### A search over thickness of a film with (110) faces for a chosen band gap of InP (zinc blende)

The aim was to find the thickness of a film with (110) faces at which the band gap of InP (zinc blende) reached 1.958 eV, within 0.050 eV. This was done with GLLB-SC calculations in GPAW 26.7.0. Relaxation of the crystal structures had been carried out beforehand with PBEsol. Runs could be performed only at 4.2, 8.3, 12.5 and 16.6 Å.

The first value obtained, at 8.3 Å, was 2.419 eV. Too high a value had been obtained, and with only one run the direction was unclear. At 16.6 Å, the second run gave 1.987 eV. The search was therefore finished, having reached 1.958 eV within the tolerance.